Goal: a volume per atom of 15.624 Å³ for TaW7 (C2/m), within 0.020 Å³, by adjusting the biaxial strain in the (001) plane. All runs use PBEsol in VASP. Runs are possible at -2.25, -1.5, -0.75 and 0 %, and at no settings outside this list.

Starting at 0 %, I get 15.912 Å³. So far the result has been too high. Stretching a crystal usually gives it more volume, which is why I chose −0.75 % for the next run. The result was 15.781 Å³. From the last two runs, a linear estimate gives roughly −1.65 %. I use −1.5 %, as close as the settings allow, and get 15.665 Å³. The last step went the right way but not far enough, so I run further on at −2.25 %. It gives 15.550 Å³. This search found no setting within the tolerance. The target, 15.624 Å³, lies between the results of the neighbours −2.25 % and −1.5 %. I keep −1.5 % as the closest, with 15.665 Å³, and a linear estimate between the two gives about −1.77 %.